The goal is a surface energy of 1.59 J/m², within 0.04 J/m², among 8 films that contain scandium. The candidates are calculated one by one with PET-OMat-S in UPET.

The table below collects the mean nearest-neighbour distance for every candidate, taken from earlier calculations.

| candidate | crystal structure | film | mean nearest-neighbour distance (Å) |
|---|---|---|---|
| Sc2V(11-20) | P-6m2 | 7.0 Å | 2.77 |
| Sc3InN4(010) | P2_1/m | 4.9 Å | 2.11 |
| ScAg2(001) | I4/mmm | 9.0 Å | 2.93 |
| ScN(001) | rock salt | 13.6 Å | 2.21 |
| Sc2AlIn2N5(100) | C2/m | 9.1 Å | 2.13 |
| Sc2S3(010) | C2/m | 21.9 Å | 2.53 |
| ScHfCu2(110) | P4/mmm | 4.5 Å | 2.57 |
| ScMnNi2P2(010) | Pmc2_1 | 6.9 Å | 2.33 |

Earlier results for films that contain scandium show that those with a larger mean nearest-neighbour distance mostly have a lower surface energy, and this guides which candidate to try next. The search begins with Sc2S3(010), at 0.45 J/m². Below target. The next choice is Sc3InN4(010), with a smaller mean nearest-neighbour distance of 2.11 Å. Its result is 2.41 J/m². From a straight line through the previous two points, the target should correspond to a mean nearest-neighbour distance near 2.29 Å. ScMnNi2P2(010), with 2.33 Å, is the closest candidate left and comes out at 1.57 J/m². That matches the target of 1.59 J/m² closely enough, and this crystal is the one the search was after.